This memo tracks a search on MgZnSnO4 (Imma). The pressure is varied until the lattice parameter a is 5.99 Å within 0.01 Å. All runs use PET-OMAD-S in UPET 0.3.1. The calculations cover 0, 1.5, 3 and 6 GPa. No other settings are available.

Start at 3 GPa. Result: 6.02 Å. Current result: too high. From physics, pressure usually shortens the lattice parameters. So the search moves to 6 GPa. Result: 5.98 Å.

This is within the tolerance. The search ends after two runs. By interpolation, the setting for exactly 5.99 Å is about 5.25 GPa.